# Biaxial strain in the (0001) plane required for a specified volume per atom in AlGaSbAs (P3m1)

For AlGaSbAs (P3m1), the biaxial strain in the (0001) plane is varied until the volume per atom equals 26.819 Å³ within 0.030 Å³. Each run is a PBE calculation in VASP. Only the settings -1.5, -1, -0.5 and 0 % can be run.

At 0 %, the first result is 27.017 Å³. Status: too high. Because stretching a crystal usually gives it more volume, the search moves to −1 %, which yields 26.589 Å³. A straight line through the last two runs reaches the target at about −0.46 %. The nearest available setting is −0.5 %, which gives 26.803 Å³. The target of 26.819 Å³ is met within tolerance, and the search stops here.

All runs described above are listed below in the order in which they were made.

```
strain (%)	volume per atom (Å³)
0	27.017
-1	26.589
-0.5	26.803
```